The question is at which biaxial strain in the (001) plane the strain normal to the plane of ScTaMo2 (P2/m) comes to −2.361 %, within 0.200 %. It was answered by calculations with PET-OMAD-S using UPET. Only the values -2, -1, +1 and +2 % can be sampled in the calculations.

A first run was made at −1 % and gave 1.122 %. The result up to this point was too high. This, together with the fact that a crystal that is stretched in a plane usually gets thinner across it, led to +1 % being calculated next, and −1.205 % was obtained. A straight line through the last two runs reaches the target at about +2.0 %. The nearest available setting, +2 %, gave −2.344 %. With this, the target was reached to within the tolerance after three runs in total.